# Targeting a specified lattice parameter a in Si (P6_3/mmc) through control of share of Si replaced by Ge

The question addressed is which share of Si replaced by Ge brings the lattice parameter a of Si (P6_3/mmc) to 4.008 Å, within 0.010 Å. Answers are obtained from PBE calculations carried out in GPAW. Within this study, a crystal can be evaluated at 0, 25, 50, 75 and 100 % only.

Starting at 100 %, one obtains 4.063 Å. The initial calculation was made at an extreme setting and produced a value above the target. This leaves only settings on one side, and the search proceeds to 75 %, for which the result is 4.006 Å. This value satisfies the tolerance, and the search therefore ends.